### Matching a wanted volume per atom across crystals of space group Cm

Among 12 crystals of space group Cm, one with a volume per atom of 25.460 Å³ within 0.800 Å³ is sought. PBE calculations in VASP, one candidate at a time.

Known mean atomic mass of each candidate:

| candidate | mean atomic mass (u) |
|---|---|
| CaMgC4 | 19 |
| Ga4AsP3 | 56 |
| CoNi2PtSi8 | 50 |
| Sc3GaO6 | 30 |
| Ge2SnSe3 | 83 |
| Mg4Cd2Te3Se2S | 75 |
| Si4GeSn3 | 68 |
| Cd4TeSe3 | 102 |
| Ge2Sb2Te4S | 103 |
| ZnHg2Se2S | 109 |
| Ni3Au2Sn2 | 115 |
| VMoH | 49 |

In earlier results for crystals of space group Cm, mean atomic masses and volumes per atom mostly rise together: a higher mean atomic mass usually means a larger volume per atom. This guides the choice. Candidate 1 is Ge2Sb2Te4S, with a volume per atom of 30.942 Å³. The result is too high, which points to a lower mean atomic mass. The next candidate is therefore Mg4Cd2Te3Se2S, with a mean atomic mass of 75 u, and it gives 30.614 Å³. The value is above the target, so the next candidate has a lower mean atomic mass. This is Ga4AsP3 (56 u), which gives 21.548 Å³. The last two results, joined linearly, point to a mean atomic mass of about 64 u. Of those left, Si4GeSn3 is closest (68 u). Result 26.256 Å³. Match found after four runs: this crystal meets 25.460 Å³ within tolerance.